Calculations with rev-vdW-DF2, performed in Quantum ESPRESSO, are used to determine the biaxial strain in the (0001) plane at which the minimum direct gap of MoTeSe (P-3m1) equals 1.17 eV to within 0.01 eV. Calculations are available only at the following settings: 0, +0.5, +1 and +1.5 %.

The search begins at +0.5 %, where the result is 1.19 eV.

As the result exceeds the target and its dependence on the setting is not yet known, a second point is taken at +1 %, which gives 1.14 eV.

Although 1.17 eV lies between the results for +0.5 % and +1 %, which are adjacent among the available settings, neither result falls within the tolerance. Of the two, +0.5 % comes closest, with 1.19 eV. Interpolating linearly gives an estimate of about +0.70 %.